# A target band gap among crystals that contain selenium

We calculate the band gap of 11 crystals that contain selenium one by one with PBE+D3(BJ) in SIESTA until one reaches 0.61 eV within 0.05 eV. For each candidate, the mean nearest-neighbour distance is already known from earlier calculations:

```
candidate     structure  mean nearest-neighbour distance (Å)
Zn2SeS             P3m1                                2.378
Zn6Te4SeS          C222                                2.527
Hg4Te3Se          I-42m                                2.721
HgSe        zinc blende                                2.679
ZnIn2TeSe3           Cm                                2.581
ZnIn2Se4           Ama2                                2.555
MgZnCd2Se4           P1                                2.552
MgZn2HgSe4         Pmm2                                2.495
Cd6Te4SeS          C222                                2.704
HgSe           wurtzite                                2.685
Cu2ZnSnSe4          I-4                                2.456
```

The choice follows a trend from earlier results for crystals that contain selenium: where the mean nearest-neighbour distance is larger, the band gap is mostly smaller.

1. For the first candidate, Zn6Te4SeS, the calculation yields 1.16 eV.
2. To bring the result down, we take a crystal with a larger mean nearest-neighbour distance, namely HgSe (zinc blende) at 2.679 Å. Its result is 0.00 eV.
3. A straight line through the last two results crosses the target at a mean nearest-neighbour distance near 2.599 Å. We therefore calculate ZnIn2TeSe3, whose mean nearest-neighbour distance of 2.581 Å is closest, and get 0.63 eV.

The result matches the target within the tolerance, which identifies this crystal as the one sought.